This part of the work searches over strain along the line at right angles to a shortest lattice vector under uniaxial stress for SnSeS (single layer) until its electron affinity matches 5.253 eV to within 0.006 eV, using MS2 calculations in GPAW. The crystal structures were relaxed beforehand with PBE. We can carry out the calculations at 0, +0.75, +1.5 and +2.25 %, and at no other settings.

We started at 0 % and got 5.218 eV. A value that is too low from the very end of the range narrows things down to one side. Our next run therefore used +0.75 %, and it returned 5.256 eV.

That result falls inside the tolerance, which completes the search. For exactly 5.253 eV, interpolation between the runs gives a setting of about +0.691 %.